The task is to find the share of Se replaced by S that brings the lattice parameter a of GeSnSe4 (single layer) to 3.5973 Å, within 0.0090 Å. Calculations with PET-OMat-S in UPET answer it. At present the workflow accepts just the settings 0, 25, 62.5, 87.5 and 100 %.

The first run, at 0 %, gives 3.7538 Å.

At the outermost setting the first run gives a value that is too high. The remaining candidates all lie on one side, and the next run, with 25 %, gives 3.7068 Å.

By a linear estimate, the target lies at about 83 %. The run at 87.5 %, the nearest available setting, gives 3.5931 Å.

This lies within the tolerance, and the search closes after three runs.